At which share of P replaced by N does the mean nearest-neighbour distance of GaP (zinc blende) reach 2.2255 Å, within 0.0400 Å? We answer this with PBEsol calculations in VASP 6.6.1. Runs are possible only at 0, 25, 50, 75 and 100 %.

The search begins at 50 %, which gives 2.0992 Å.
The value is below the target. To find the direction, we run at 0 % and get 2.3543 Å.
Drawing a straight line through the last two results gives about 25 %. At 25 %, the nearest setting, the result is 2.1542 Å.
0 % and 25 % are neighbours, and the target of 2.2255 Å falls between their results. Neither is within the tolerance. No setting meets the target. The nearest result is 2.1542 Å, from 25 %. Linear interpolation puts the target at about 16 %.